## A target formation energy among crystals that contain aluminium

Here there are 10 crystals that contain aluminium, and the goal is the one whose formation energy comes to -0.724 eV/atom, within 0.020 eV/atom. Each candidate is calculated separately with SevenNet-l3i5, using SevenNet. The table below gives the mean atomic mass, which we already have for each candidate.

| candidate | structure | mean atomic mass (u) |
|---|---|---|
| Zn3Al2S6 | R3 | 40 |
| Al3Ga2InP6 | Cm | 43 |
| Al6CoCu4Ir | P2/m | 56 |
| AlNiRhIr | R3m | 95 |
| Al8Co6CuPt | Pmmm | 52 |
| Al5Cu3Ru2 | P4/mmm | 53 |
| AlCuS2 | P6_3/mmc | 39 |
| Al2O3 | Ia-3 | 20 |
| EuAl9CoPd | P-6m2 | 47 |
| Al3Cu5 | P-6m2 | 50 |

We lean on earlier results for crystals that contain aluminium here, which show that those with a higher mean atomic mass mostly also have a higher formation energy.

1. The first candidate is Al5Cu3Ru2, with a formation energy of -0.468 eV/atom.
2. We're above the target, so we pick EuAl9CoPd, whose mean atomic mass of 47 u is lower. That gives -0.442 eV/atom.
3. That went the wrong way: EuAl9CoPd takes us further from the target, which shows the mean atomic mass alone doesn't decide it. We keep going. We're above the target, so we pick AlCuS2, whose mean atomic mass of 39 u is lower. That gives -0.724 eV/atom.

That matches the target of -0.724 eV/atom, so this is the crystal the search was after.